### Choosing one of the crystals that contain ruthenium by its density of states near the Fermi level

The question here was which of the 13 crystals that contain ruthenium reaches a density of states near the Fermi level of 0.57 states/eV per atom to within 0.03 states/eV per atom. I used PBEsol in Elk and calculated the candidates one after the other.

The candidates and their known mean atomic mass are given in the following table.

```
candidate  structure  mean atomic mass (u)
RuO2          rutile                    44
RhRu3           R-3m                   102
TiAlNiRu        P4mm                    59
CoNiRuGe6       P3m1                    73
TiNbRu2       P4/mmm                    86
TaRhRu2       P4/mmm                   122
PtRu2      CdI2 type                   132
RuMo         WC type                    99
NbRu            R-3m                    97
Al6Cu2Ru       P-3m1                    43
Al2NiRu       P4/mmm                    53
NiRuGe2       P4/mmm                    76
LaRu2Ge2      I4/mmm                    97
```

My choice was guided by a trend in earlier results for crystals that contain ruthenium: those with a higher mean atomic mass mostly also have a higher density of states near the Fermi level.

I began the search with PtRu2 and obtained 1.02 states/eV per atom.

Because the result was too high, I looked for a lower mean atomic mass and chose NbRu at 97 u. I got 1.24 states/eV per atom.

With NbRu, the search moved away from the target instead of closer, so the mean atomic mass is not all that counts. I still went on with the search. To bring the result down, I went to RuO2, which has a lower mean atomic mass (44 u). Its result was 0.56 states/eV per atom.

So this is the crystal I was searching for, and I stopped at this point.